The biaxial strain in the (0001) plane at which the volume per atom of AlGaO3 (R3m) equals 10.096 Å³, to within 0.030 Å³, is found by calculations in VASP with TPSS. Runs can be carried out at -2, -1, 0, +1 and +2 % and at no other setting.

At 0 %, the first run yields 9.833 Å³. The current result is too low. It is known that stretching a crystal usually gives it more volume. The search therefore moves to +1 %, which yields 9.970 Å³. From the last two runs, a straight line puts the target near +1.9 %. Taking the closest setting, +2 %, gives 10.105 Å³. The result lies within the tolerance, and the search stops here, after three runs.

All runs are summarised below, in the order of execution.

```json
[
  {"strain (%)": 0, "volume per atom (Å³)": 9.833},
  {"strain (%)": 1, "volume per atom (Å³)": 9.970},
  {"strain (%)": 2, "volume per atom (Å³)": 10.105}
]
```